We want the biaxial strain in the (001) plane at which Ca3SnO (Pm-3m) has a density of 3.822 g/cm³, within 0.008 g/cm³. To find it, runs are made with PBE in Quantum ESPRESSO. Calculations can be run only at the following settings: -1.5, -0.75, 0, +0.75 and +1.5 %.

A first calculation at 0 % yields 3.738 g/cm³. As things stand the result is too low. We know that stretching a crystal usually lowers its density, and this points towards -0.75 %. That setting gives 3.776 g/cm³. Drawing a straight line through the last two results, we expect the target at about -1.66 %. The nearest setting we can use is -1.5 %. It gives 3.819 g/cm³. The value lies inside the tolerance, so the search finishes with three runs.